Task: find the biaxial strain in the (111) plane at which the volume per atom of Zn3O4 (Fd-3m) reaches 10.89 Å³, within 0.02 Å³. Calculations use PBEsol in VASP. The search is confined to -1.2, 0, +1.2 and +2.4 %, since runs are possible at these settings only.

The first run, at 0 %, gives 10.61 Å³. Status: the value is too low. It is known that stretching a crystal usually gives it more volume. Setting +1.2 % lies on the side this indicates, and its result is 10.74 Å³. The last two runs, joined by a straight line, point to roughly +2.6 %. Run at +2.4 %: 10.88 Å³. The search ends here, since the result is close enough to the target. Total: three runs.